The target is a maximum zone-centre phonon frequency without LO shift of 321.44 cm⁻¹ for SiGe7 (Amm2), with an accepted deviation of 0.80 cm⁻¹. The required shear strain between [001] and [100] is found from a series of GFN1-xTB calculations in tblite 0.8.0. Calculations can be performed only at 0, +2.25, +4.5 and +6.75 %.

The search is started at 0 %, where 310.34 cm⁻¹ is found.

With the first run made at a limit of the range and its value too low, settings on only one side are left for consideration. +2.25 % is selected next. The result is 314.40 cm⁻¹.

The last two runs are joined by a straight line, which meets the target at roughly +6.2 %. A run at +6.75 %, the nearest available setting, yields 326.09 cm⁻¹.

A straight line through the last two runs reaches the target at about +5.0 %. The nearest available setting, +4.5 %, is used next and gives 321.48 cm⁻¹.

The target is thereby met within the tolerance, so no further runs are made.